Our goal was a film height of 3.71 Å, within 0.01 Å, for ZrSnTe2Se2 (single layer). The question was which biaxial strain in its plane gave this, and we found out by calculation with PBE in GPAW. We could only run calculations at -1.2, 0, +1.2 and +2.4 %, so we limited the search to these settings.

Our first run was at +2.4 %. It gave 3.67 Å.

We had started at one end of the range, and the result there was already too low. Because no setting lay further out on that side, the search could only continue in the other direction. The next run used +1.2 % and returned 3.71 Å.

The value lay within the tolerance, and the search was complete after two runs.